The question is at which strain along [001] under uniaxial stress the volume per atom of Cu5Au3Sn8 (Pm) comes to 21.147 Å³, within 0.010 Å³. The runs use PET-OMat-S in UPET 0.3.1. Calculations can be done at 0, +1, +2 and +3 % and at no other setting.

The search starts at 0 %. The result is 21.072 Å³.
The value is too low. We know that stretching a crystal usually gives it more volume. So we move to +2 %. The result is 21.224 Å³.
The last two runs define a straight line. It meets the target near +1.0 %. The closest setting is +1 %, which gives 21.152 Å³.
This lies within the tolerance. The search is complete after three runs.